Target density among crystals that contain silicon

Sought is a crystal among 13 crystals that contain silicon whose density is 4.28 g/cm³ (within 0.20 g/cm³). Candidates are calculated one after the other with PET-OMat-S, using UPET.

The mean atomic mass is already known for each candidate and is listed below.

```
candidate    structure  mean atomic mass (u)
SiGe5P8             Pm                    46
Co2NiRuSi8        Cmmm                    42
YNi2Si2         I4/mmm                    52
Si7Ge               R3                    34
Pd8Si3Ge            Pm                    84
Zr2SiC          Pmc2_1                    56
Hf2SiC3             Cm                    70
VW2Si5Ge          I4mm                    70
Ti3Si             Pmmn                    43
Si2GeSb4        P2_1/m                    88
Al3Co4SiGe4      I-42m                    53
LaNi2SiSn         I4mm                    81
Co4NiSi10         I4/m                    38
```

Earlier results for crystals that contain silicon show that those with a higher mean atomic mass mostly have a higher density. This was used to guide the choice of candidates.

For Si7Ge, the first candidate, a density of 2.97 g/cm³ is calculated.

Since the value is too low, a higher mean atomic mass is looked for. SiGe5P8 (46 u) is chosen and gives 3.26 g/cm³.

Fitting a straight line to the last two results gives a mean atomic mass of about 88 u. So Si2GeSb4 is next, at 88 u. Its result is 4.40 g/cm³.

The search is complete at this point. The crystal sought is this one, found after three runs.